Target: a mean nearest-neighbour distance of 2.3922 Å for Al3AsP2 (P3m1), within 0.0009 Å. Parameter: strain along [0001] under uniaxial stress. Method: GFN1-xTB in tblite. Settings other than -1.5, -0.75, 0, +0.75 and +1.5 % cannot be run.

Run 1 at -0.75 % gives 2.3846 Å.

The current result is too low. Since stretching a crystal usually moves its atoms apart, the next run uses +0.75 %, on the side this indicates. It gives 2.3926 Å.

This meets the target of 2.3922 Å within the tolerance, and the search stops here.

By interpolation between the calculated points, exactly 2.3922 Å corresponds to roughly +0.675 %.